The task is to pick out, from 11 films that contain silicon, a crystal whose ionisation energy is 5.237 eV within 0.100 eV. Each candidate is calculated in turn with LDA, using SIESTA. These values were computed on structures that had already been relaxed with PBEsol.

Earlier calculations give the band gap for every candidate, as follows:

| candidate | crystal structure | film | band gap (eV) |
|---|---|---|---|
| Si2Ge3Sn(11-20) | P3m1 | 8.1 Å, H-capped | 1.16 |
| Mg3BeSi2(111) | – | 15 Å, Be at the surface | 0.24 |
| SiGe(001) | Pmma | 11.1 Å, H-capped | 1.07 |
| CsKSiF6(110) | F-43m | 6.1 Å | 7.11 |
| SiGeO4(110) | C222_1 | 15.0 Å | 4.12 |
| CaMg3Si2(111) | – | 15 Å, Ca at the surface | 0.51 |
| TiSiC2(11-20) | R3m | 7.9 Å | 0.64 |
| ZnSiN2(11-20) | R-3m | 8.5 Å | 1.54 |
| SiGeP2(010) | Cm | 6.9 Å | 0.30 |
| In2Si2O7(110) | C2/m | 5.2 Å | 1.89 |
| SiGe3(10-11) | R-3m | 3.4 Å, H-capped | 2.08 |

In earlier results for films that contain silicon, the ones with a larger band gap were mostly also the ones with a higher ionisation energy, and that guided the order of the search. The first candidate was SiGeP2(010), with an ionisation energy of 5.079 eV. Too low, so the search moved to a larger band gap. The next candidate, CaMg3Si2(111) with 0.51 eV, gave 0.908 eV. The result for CaMg3Si2(111) did not follow the rule of thumb and moved away from the target. The band gap is clearly not the only thing that matters, so I kept going. Since the result is below the target, I moved to a larger band gap and took SiGeO4(110) (4.12 eV), which gave 8.464 eV. A linear estimate from the last two results points to a band gap of about 2.58 eV. I took SiGe3(10-11), the nearest of those left with 2.08 eV, and got 5.220 eV. With 5.220 eV, SiGe3(10-11) meets the target of 5.237 eV. In all, this took four runs.